## The biaxial strain in the (0001) plane at which TiSiC2 (P3m1) attains a specified band gap

At which biaxial strain in the (0001) plane does the band gap of TiSiC2 (P3m1) reach 1.837 eV, within 0.009 eV? This is determined here through HSE06+D3(BJ) calculations in the unnamed code. The crystal structures had been relaxed beforehand with LDA. The runs were restricted to -1, 0, +1 and +2 %, and no other settings can be evaluated.

Starting at 0 %, the value obtained is 1.907 eV.
Being too high, the result calls for a second run to establish the direction. At +1 %, the value is 1.964 eV.
A linear estimate from the last two results places the target near -1.2 %. At -1 %, the closest setting available, the value is 1.840 eV.
The value is sufficiently close to the target of 1.837 eV, and the search is complete after three runs.